The goal is the number of layers at which WSe2 (P6_3/mmc) has an ionisation energy of 5.11 eV, to within 0.02 eV. Each run uses HSE06@PBE in GPAW 26.7.0. The geometries come from an earlier relaxation with PBE+D3(BJ). Only 1, 2, 3 and 4 layers are open to calculation.

The first run, at 3 layers, gives 5.00 eV. The value is too low. One run cannot tell the direction. We try 4 layers next and get 4.96 eV. The step went the wrong way. A run at 2 layers, on the opposite side, gives 5.12 eV. Close enough to the target of 5.11 eV. The search ends after three runs.